Our question: which of 13 indium-doped crystals has a change in volume per atom of -1.220 %, within 0.100 %? We calculate the change in volume per atom for one candidate at a time, with PBEsol in the unnamed plane-wave code.

Each candidate's distance to the site's neighbours is known from earlier calculations. The table lists them.

| candidate | crystal structure | defect | mean distance to neighbours (Å) |
|---|---|---|---|
| ZnHgTeSe | R3m | In-doped, cell of 28 atoms | 2.7680 |
| CuAg5Sn2 | Pm | In-doped, cell of 32 atoms | 2.9061 |
| Al5Mo | P6_322 | In-doped, cell of 36 atoms | 2.8332 |
| Ag2HgSnTe2Se2 | Fmm2 | In-doped, cell of 32 atoms | 2.6997 |
| AgSn2 | fluorite | In-doped, cell of 24 atoms | 2.8875 |
| LaSi2 | I4_1/amd | In-doped, cell of 30 atoms | 2.5458 |
| CdCu2GeTe4 | I-42m | In-doped, cell of 40 atoms | 2.8375 |
| Zn2GeSnAs4 | I-4 | In-doped, cell of 40 atoms | 2.6045 |
| Sn2Pb4Te5Se | P3m1 | In-doped, cell of 36 atoms | 3.0760 |
| La2Zn2SbAsO2 | P4mm | In-doped, cell of 32 atoms | 2.8945 |
| Zn3Ga2Se6 | R3 | In-doped, cell of 33 atoms | 2.6017 |
| Ag4SnBi | F-43m | In-doped, cell of 24 atoms | 3.2706 |
| GeO2 | P4_2/mnm | In-doped, cell of 24 atoms | 2.0806 |

We can use a trend seen in indium-doped crystals. Those with a larger distance to the site's neighbours mostly have a smaller change in volume per atom.

Our first calculation is for In-doped CuAg5Sn2. It gives -0.315 %.

Above the target, so the next candidate should have a larger distance to the site's neighbours. In-doped Sn2Pb4Te5Se, at 3.0760 Å, gives -0.361 %.

Since the value exceeds the target, the next candidate should have a larger distance to the site's neighbours. This is In-doped Ag4SnBi, at 3.2706 Å, which yields -1.171 %.

This crystal meets the target, -1.220 %, and we stop after three runs.